For IrRu3O8 (Cmmm), the volume per atom is to be brought to 10.66 Å³, within 0.03 Å³, by varying the biaxial strain in the (010) plane. Calculations with GFN1-xTB in tblite 0.8.0 supply the values. Results can be obtained at -2, -1, 0, +1 and +2 %, but not at intermediate settings.

At 0 %, the starting point, the result is 10.78 Å³. So far the result is too high. It is known that stretching a crystal usually gives it more volume. The search therefore moves to −2 %, which gives 10.55 Å³. By a linear estimate from the two most recent runs, the target lies at about −1.0 %. At −1 %, the nearest available setting, the result is 10.66 Å³. This meets the tolerance. The search is complete.